Identification of a crystal with a target formation energy among crystals that contain titanium

A crystal with a formation energy of −3.067 eV/atom, within 0.100 eV/atom, was searched for among 11 crystals that contain titanium. To this end, the formation energy was computed with SIESTA 5.4.2, using vdW-DF-C09, for one candidate at a time. Values of the mean atomic mass, available for all candidates beforehand, are collected below.

| candidate | structure | mean atomic mass (u) |
|---|---|---|
| Ti5Ru3 | P4/mmm | 67.8 |
| HfTi3N4 | Pm-3m | 47.3 |
| ZrTiPb2O6 | P4mm | 64.9 |
| HfTiC | R3m | 79.5 |
| HfTi2WO8 | Pm | 48.8 |
| Ba2ZrTiO6 | Fm-3m | 51.0 |
| TiAlCu6 | Pmm2 | 57.0 |
| Sr2TiSnO6 | P4/mmm | 43.8 |
| ZrTiGe2 | Pmn2_1 | 71.1 |
| TiPd | CsCl type | 77.1 |
| CaTiSnPbO6 | F-43m | 51.0 |

For crystals that contain titanium, earlier results indicate that the formation energy is mostly higher when the mean atomic mass is higher. This relation was applied in selecting the candidates.

The search was started with CaTiSnPbO6, giving −2.447 eV/atom. As the value was too high, Sr2TiSnO6 was taken next because of its lower mean atomic mass of 43.8 u. A value of −3.005 eV/atom was obtained. With this value, the crystal sought was found, and no further candidates were examined.